Which of 13 crystals of space group R-3c that contain oxygen has a maximum zone-centre phonon frequency without LO shift of 578 cm⁻¹, within 40 cm⁻¹? We calculate the maximum zone-centre phonon frequency without LO shift one candidate at a time with PBE in VASP. Earlier calculations give the volume per atom of each candidate, listed below.

| candidate | volume per atom (Å³) |
|---|---|
| YGaO3 | 11.4 |
| Ga2O3 | 10.1 |
| ZnCO3 | 9.8 |
| Mg4PdO6 | 11.2 |
| LiNO3 | 10.0 |
| Ca4PdO6 | 13.0 |
| WO3 | 14.0 |
| Sr3CaPtO6 | 14.7 |
| Sr4PdO6 | 15.2 |
| AlGaO3 | 9.5 |
| Tl2O3 | 15.1 |
| CuBiO3 | 13.7 |
| Ba4PdO6 | 17.8 |

In earlier results for crystals of space group R-3c that contain oxygen, candidates with a larger volume per atom were mostly those with a lower maximum zone-centre phonon frequency without LO shift. This informs which one we try next. We start with Mg4PdO6, which gives 680 cm⁻¹. The result is above the target. Next is YGaO3, with a larger volume per atom of 11.4 Å³, giving 671 cm⁻¹. To bring the value down, the search moves to a larger volume per atom and takes Ca4PdO6 (13.0 Å³), which gives 563 cm⁻¹. That matches the target of 578 cm⁻¹, so this is the crystal sought.